Finding the biaxial strain in the (001) plane at which ZrZn4As2P2 (P4/mmm) reaches a chosen density

This part asks at which biaxial strain in the (001) plane the density of ZrZn4As2P2 (P4/mmm) comes to 5.124 g/cm³, with a tolerance of 0.009 g/cm³. To answer this, calculations were run with SevenNet-l3i5 in SevenNet 0.13.0. Only a fixed set of settings is available for the runs, namely -1, 0, +1 and +2 %.

The first run, at 0 %, gives 5.178 g/cm³.

At this stage the value is too high. Since stretching a crystal usually lowers its density, the search moved to +1 %, and the calculation there gave 5.118 g/cm³. The result is within the tolerance, so the search is complete after two runs.